The task is to identify, among 9 crystals that contain phosphorus, a crystal whose minimum direct gap equals 0.642 eV within 0.080 eV. Calculations are performed with PBE in SIESTA for one candidate at a time.

Earlier calculations provide the volume per atom for every candidate, and these values are collected in the table below.

```
candidate             volume per atom (Å³)
In8AsP7 (Cm)                          27.2
Hg3PClO4 (P2_13)                      15.9
GaInP2 (R3m)                          24.1
Al3In2As3P2 (R3m)                     25.0
GaInAsP (I2_12_12_1)                  25.4
AlP (wurtzite)                        21.2
LiZnP (half-Heusler)                  16.0
Al5SbP4 (Imm2)                        22.7
AlP (R-3m)                            21.7
```

Among crystals that contain phosphorus, a larger volume per atom has in earlier results mostly gone together with a smaller minimum direct gap. The search uses this to decide which candidate to try.

The calculation for GaInAsP, the first candidate, yields 0.236 eV. The result is below the target, so we continue with GaInP2, a candidate with a smaller volume per atom (24.1 Å³), and obtain 0.528 eV. The straight line through the last two results hits the target near 23.6 Å³ in volume per atom. Of the crystals left, Al5SbP4 is nearest, with 22.7 Å³. It comes out at 0.610 eV. Since the value falls inside the tolerance, the search ends here with this crystal as the one sought.